The aim here is to find the biaxial strain in the (0001) plane at which In4As3P (R3m) has a mean nearest-neighbour distance of 2.6604 Å, to within 0.0003 Å. The runs were done with PET-OMat-S in UPET 0.3.1. Bear in mind that we can only look at 0, +1.5, +3 and +4.5 %, since those are the settings for which runs can be done here.

The search begins at 0 %, which gives 2.6411 Å. The value so far is too low. Since stretching a crystal usually moves its atoms apart, the next setting to try is +1.5 %, which gives 2.6553 Å.

The last step went the right way but not far enough, so the next run is at +4.5 %, further on. It gives 2.6610 Å. The results at +1.5 % and +4.5 % fall on either side of the target. A run at +3 %, in between, gives 2.6603 Å. That is close enough to the target of 2.6604 Å, and the search ends.

The table below lists every run described above, in the order in which they were made.

```
strain (%),mean nearest-neighbour distance (Å)
0,2.6411
1.5,2.6553
4.5,2.6610
3,2.6603
```